At what biaxial strain in the (110) plane does Ta2Si (I4/mcm) reach a phonon-limited resistivity at 300 K of 38.2 μΩ cm, within 0.5 μΩ cm? Calculations with PBEsol in the unnamed plane-wave code can answer that, as follows. Runs can be set up at 0, +1, +2 and +3 %, but not at any setting other than these.

A first run at 0 % comes out at 37.1 μΩ cm. At an end of the range, the first value was too low. There is nothing further out to try, so the search steps inward to +2 %, where the value is 41.8 μΩ cm. The results at 0 % and +2 % bracket the target. A run at +1 %, in between, gives 38.3 μΩ cm. That counts as a match for the target, and the search is finished after three runs.